Search among crystals of two elements for a target density

We search 13 crystals of two elements for a density of 10.650 g/cm³, within 0.300 g/cm³. Each candidate is calculated in turn with PET-OMat-S+D3(BJ) in UPET 0.3.1. Known values of the mean atomic mass for all candidates:

| candidate | structure | mean atomic mass (u) |
|---|---|---|
| HgF | I4/mmm | 109.8 |
| Y2O3 | Pbcn | 45.2 |
| IrAs2 | P2_1/c | 114.0 |
| SnO2 | P3_221 | 50.2 |
| AlN | P4_2/mnm | 20.5 |
| InP | R-3m | 72.9 |
| B6O | R-3m | 11.6 |
| Sc4C3 | R-3m | 30.8 |
| SnS2 | Fd-3m | 60.9 |
| RuO4 | C2/c | 33.0 |
| SnH4 | Pban | 24.5 |
| AuBr | P4_2/ncm | 138.4 |
| PtO2 | P6_3mc | 75.7 |

In earlier results for crystals of two elements, mean atomic mass and density mostly rise together. We pick candidates with this in mind.

1. First candidate: SnO2. Result: 5.125 g/cm³.
2. This is too low. A crystal with a higher mean atomic mass is next: IrAs2, with 114.0 u. It gives 10.814 g/cm³.

This is the crystal sought. The search ends after two runs.